At which biaxial strain in the (0001) plane does the band gap of Bi2Te3 (R-3m) come to 0.29 eV, within 0.01 eV? RPBE+D3 calculations in GPAW were used to find out. Before these calculations, all structures were relaxed with PBE+D3(BJ). The available runs covered -1, 0, +1 and +2 %, and nothing in between or beyond.

Run one was done at +2 % and gave 0.24 eV.

The initial setting was at one end of the range, and the result was too low. All remaining candidates lay on one side of it. The next run used 0 % and gave 0.36 eV.

The last two runs, joined by a straight line, indicated about +1.2 %. At +1 %, the closest available, the result was 0.29 eV.

The result met the target of 0.29 eV within the tolerance, so no further runs were made.